We want the biaxial strain in the (001) plane at which Al2Ga3InN6 (Cm) has a band gap of 2.094 eV, give or take 0.009 eV, and find it with PBE in CP2K. The geometries used here come from an earlier relaxation with LDA. Only the settings -3, -1.5, 0, +1.5 and +3 % are available for runs.

The search begins with a run at −3 %, giving 2.112 eV. The first run used the setting at one end of the range, and its value came out too high. That leaves only the settings on one side, so 0 % is tried next. It gives 2.046 eV.

A straight line through the last two runs reaches the target at about −2.2 %. The nearest available setting is −1.5 %, which gives 2.089 eV. That is close enough to the target of 2.094 eV, and the search stops after three runs.